Selecting among films that contain gallium by minimum direct gap

This section looks for one among 12 films that contain gallium with a minimum direct gap of 2.90 eV, within 0.06 eV. Candidates are calculated one at a time with LDA in CP2K. Earlier calculations give the mean nearest-neighbour distance for every candidate. They are listed below.

\begin{tabular}{lrrr}
\hline
candidate & crystal structure & film & mean nearest-neighbour distance (Å) \\
\hline
GaAgSe2(110) & I-42d & 6.3 Å & 2.402 \\
Ga2O3(0001) & R-3c & 9.0 Å & 1.871 \\
Ga3As2P(010) & Imm2 & 11.8 Å & 2.365 \\
AlGa4Sb5(100) & Imm2 & 4.3 Å & 2.578 \\
Sc2Al5Ga3N10(11-20) & – & 8 Å, Sc at the surface & 1.872 \\
GaSb(110) & zinc blende & 4.3 Å & 2.578 \\
GaIn2P3(010) & Imm2 & 6.1 Å & 2.427 \\
GaN(110) & zinc blende & 9.7 Å & 1.896 \\
AlGaSbAs(11-20) & P3m1 & 8.3 Å & 2.460 \\
Al2GaAs2P(010) & Imm2 & 17.8 Å & 2.374 \\
GaTlAsP(11-20) & R3m & 8.3 Å & 2.407 \\
GaCuTe2(110) & – & 8 Å, Te at the surface & 2.526 \\
\hline
\end{tabular}

Earlier results for films that contain gallium show that those with a larger mean nearest-neighbour distance mostly have a smaller minimum direct gap. This guides the choice. The search starts with GaAgSe2(110). It gives 1.28 eV. The value is too low. So the search moves to a smaller mean nearest-neighbour distance. The next candidate is Ga2O3(0001) (1.871 Å), which gives 2.93 eV. The value is close enough to 2.90 eV. This crystal is therefore the answer.